**Finding the biaxial strain in the (100) plane that gives HfTiO4 (I-4m2) a target density**

For HfTiO4 (I-4m2), we look for the biaxial strain in the (100) plane that gives a density of 6.377 g/cm³ within 0.010 g/cm³, using PBE calculations in VASP. Runs are possible only at -3, -2, -1 and 0 %, and the search therefore stays within this set.

We begin with a run at 0 %. It gives 6.213 g/cm³.
So far the value is too low. We know that stretching a crystal usually lowers its density. The next run therefore uses -2 % and returns 6.370 g/cm³.
That meets the tolerance, so no further run is needed.